Which biaxial strain in the (0001) plane gives Co3RuSi3Ge (R3) a volume per atom of 11.54 Å³, to within 0.02 Å³? Calculations with PBEsol in Quantum ESPRESSO 7.5 are used to find out. Consider only -3, -2, -1 and 0 %, since runs at any other setting are not possible here.

A first calculation at -2 % gives 11.28 Å³. The value so far is too low. Since stretching a crystal usually gives it more volume, the next setting is 0 %. It gives 11.55 Å³. The tolerance is satisfied, and the search is complete. Interpolated between the runs, the setting for exactly 11.54 Å³ is about -0.07 %.